To find the pressure that gives AlIn2AsP2 (P3m1) a volume per atom of 24.36 Å³ (within 0.04 Å³), I ran tblite with GFN1-xTB at several settings. We can only run it at 0, 0.5, 1 and 2 GPa.

I started at 2 GPa. That gave 23.83 Å³. The value so far is too low. We know that pressure lowers the volume per atom. So I tried 1 GPa next. It gives 24.17 Å³. A straight line through the two latest results hits the target near 0.44 GPa. The nearest setting is 0.5 GPa, and there the result was 24.35 Å³. This lies within the tolerance of the target. The search took three runs.